Calculations with HSE06 in the unnamed code locate the strain along [010] under uniaxial stress that brings the density of VPt (Pmma) to 14.86 g/cm³, within 0.01 g/cm³. Results are available solely for -1.6, -0.8, 0, +0.8 and +1.6 %.

A first calculation at 0 % yields 14.79 g/cm³.

It is known that stretching a crystal usually lowers its density. As the value obtained so far is too low, -0.8 % is chosen next and yields 14.85 g/cm³.

This is within the tolerance of the target, and the search ends.